Question for this entry: which of the 12 crystals with the rock-salt structure reaches a density of 4.84 g/cm³ (within 0.10 g/cm³)? Each candidate gets its own PET-OMat-S calculation in UPET. I list the known mean atomic mass of every candidate here:

```
candidate  mean atomic mass (u)
NiSb                         90
SnAs                         97
SnSb                        120
MnTe                         91
ScAs                         60
GdSb                        140
InSb                        118
SnP                          75
PdTe                        117
CaSe                         60
ZnTe                         96
SnBi                        164
```

From what I have seen before for crystals with the rock-salt structure, the mean atomic mass and the density tend to rise together. I pick candidates on that basis. The first candidate is SnP, and its density comes out as 5.67 g/cm³. That is too high, so next is a crystal with a lower mean atomic mass: ScAs, at 60 u. It gives 4.81 g/cm³. That matches 4.84 g/cm³ within tolerance, so I have my crystal.